**Setting the density of Rb2IBrO6 (R3m) through the biaxial strain in the (10-10) plane**

We want to know at which biaxial strain in the (10-10) plane the density of Rb2IBrO6 (R3m) comes to 4.21 g/cm³, give or take 0.01 g/cm³. The calculations were done with PET-OMat-S+D3(BJ) in UPET 0.3.1. Keep in mind that we can run it at 0, +0.5, +1 and +1.5 %, and at no other setting.

The first setting tried was 0 %, and it gave 4.23 g/cm³.

The value so far is too high. Since stretching a crystal usually lowers its density, the next setting belongs on the side that corrects this, so I tried +0.5 %, which gives 4.20 g/cm³.

This result is close enough to 4.21 g/cm³, so no further runs are needed. The search took two runs in total.